**Tuning the band gap of MgZnO2 (P-4m2) through the biaxial strain in the (100) plane**

The aim of this part of the work was to locate the biaxial strain in the (100) plane for which the band gap of MgZnO2 (P-4m2) equals 2.384 eV within a tolerance of 0.007 eV. The calculations were carried out with r2SCAN in VASP. Since runs are possible only at -1.6, -0.8, 0, +0.8 and +1.6 %, the answer is restricted to these values.

Starting at 0 %, we obtain 2.510 eV.

The result lies above the target. Because one run alone does not indicate the direction of change, we carried out a second calculation at +1.6 %, which yields 2.384 eV.

With 2.384 eV at +1.6 %, the target is met, and the search was completed in two runs.